Searching crystals of space group R3 for a chosen maximum atomic spin moment

The question is which of 14 crystals of space group R3 has a maximum atomic spin moment of 1.64 μB, within 0.09 μB. We calculate the maximum atomic spin moment one candidate at a time, with rev-vdW-DF2 in VASP 6.6.1.

The following table lists the density of states near the Fermi level for each candidate, taken from earlier calculations.

| candidate | DOS within 0.2 eV of the Fermi level (states/eV per atom) |
|---|---|
| CrNiCl6 | 0.857 |
| CoSnCl6 | 0.816 |
| Mo2GePbTe6 | 0.473 |
| MnCrBr3Cl3 | 0.646 |
| MoSiSnO6 | 0.357 |
| TiPtMoSe6 | 0.531 |
| TiAl3O6 | 0.475 |
| CrNiBr3Cl3 | 0.778 |
| ZrPtMoSe6 | 0.480 |
| VFeBr6 | 1.453 |
| MnCrCl6 | 0.668 |
| LiAuMoCl6 | 0.550 |
| CrSiSnO6 | 0.448 |
| CrRuCl6 | 0.797 |

Earlier results for crystals of space group R3 show that those with a higher density of states near the Fermi level mostly have a larger maximum atomic spin moment, and this guides the choice. The search begins with TiAl3O6, whose maximum atomic spin moment turns out to be 0.87 μB. The result falls short of the target. Next comes MnCrCl6, with a higher density of states near the Fermi level of 0.668 states/eV per atom, and it gives 3.59 μB. The straight line through the two most recent results meets the target at a density of states near the Fermi level near 0.530 states/eV per atom. So TiPtMoSe6 is next, at 0.531 states/eV per atom, and it gives 1.37 μB. From a linear estimate based on the last two results, the target lies at a density of states near the Fermi level of about 0.548 states/eV per atom. The nearest remaining candidate, LiAuMoCl6 with 0.550 states/eV per atom, gives 1.66 μB. With this crystal the target of 1.64 μB is met, and the search ends after four runs.